Search among crystals that contain selenium for a target minimum direct gap

Among 12 crystals that contain selenium, one with a minimum direct gap of 0.30 eV within 0.05 eV is sought. vdW-DF-C09 calculations in SIESTA 5.4.2 treat one candidate at a time.

For every candidate the mean atomic mass is available beforehand:

```
candidate           mean atomic mass (u)
ZnCdSe2 (R3m)                         84
SnPb4TeSe4 (R3m)                     139
MoSeS (P-6m2)                         69
HfSeS (P-3m1)                         97
MgSe (NiAs type)                      52
Cd4HgSe5 (Cm)                        105
CsKCdSe2 (P-4m2)                      88
Li2ZnGeTe2Se2 (P1)                    71
Mg2Zn2CdSe5 (Imm2)                    69
Al2Se3 (P-3m1)                        58
Ga2SeS (P-6m2)                        63
Pt2SeS3 (P3m1)                        94
```

Within crystals that contain selenium, earlier data link a higher mean atomic mass with a smaller minimum direct gap in most cases. This guides the choice, and the rule is not applied beyond crystals that contain selenium.

First candidate: ZnCdSe2, giving 0.71 eV. The next candidate, Cd4HgSe5, has a higher mean atomic mass of 105 u and gives 0.30 eV. This crystal is the one that was looked for. No further candidates are checked.